Searching single layers for a target work function

We calculate the work function of 10 single layers one by one with PBE in the unnamed code until one reaches 5.60 eV within 0.05 eV.

The table below collects the mean nearest-neighbour distance of every candidate from earlier calculations.

```
candidate   mean nearest-neighbour distance (Å)
NiPSe2S                                  2.2115
TiNbS4                                   2.4655
CrS2                                     2.3494
Co2CuI6                                  2.6277
TaSbS4                                   2.5011
TiTe2                                    2.7807
ZrTiSe4                                  2.6062
TaSnSe4                                  2.6335
MoTeSe                                   2.6217
InFe3Cl4O4                               2.1343
```

The choice follows a trend from earlier results for single layers: where the mean nearest-neighbour distance is larger, the work function is mostly smaller.

1. The first candidate is ZrTiSe4, and its work function comes out as 5.33 eV.
2. To bring the result up, we take a crystal with a smaller mean nearest-neighbour distance, namely TaSbS4 at 2.5011 Å. Its result is 5.49 eV.
3. From a linear estimate through the last two results, the target lies at a mean nearest-neighbour distance of about 2.4288 Å. The closest remaining crystal, TiNbS4 (2.4655 Å), gives 6.13 eV.

None of the untried candidates has a mean nearest-neighbour distance between 2.4655 Å and 2.5011 Å, the range in which the results so far and the search rule place the wanted crystal. The search therefore ends after three runs without finding it. The closest value belongs to TaSbS4, at 5.49 eV.